Question: which of 8 crystals of space group P-6m2 has a minimum direct gap of 1.355 eV, within 0.030 eV? The minimum direct gap is calculated for one candidate at a time, with LAK in VASP. The crystal structures were relaxed beforehand with rev-vdW-DF2.

For each candidate the table gives the mean atomic mass, which is known beforehand.

```
candidate,mean atomic mass (u)
ZnSnSe2,86
MoSnS4,57
WMo3S8,61
BP,21
ZnPbSe2,108
W3MoTe8,139
SiC,20
WMo3Se8,92
```

Choice of candidate uses a trend from earlier results: among crystals of space group P-6m2, those with a higher mean atomic mass mostly have a smaller minimum direct gap. First candidate: ZnSnSe2, with a minimum direct gap of 1.520 eV. To bring the value down, WMo3Se8 is chosen (mean atomic mass 92 u, higher). Result: 1.419 eV. The result is above target. Next comes ZnPbSe2, whose mean atomic mass is higher at 108 u, and it gives 0.522 eV. After three runs, still no crystal found. Target: 1.355 eV. Going by the results and the search rule, the mean atomic mass of the wanted crystal should lie between 92 u and 108 u. None of the remaining candidates lies there. The nearest result was that of WMo3Se8, 1.419 eV.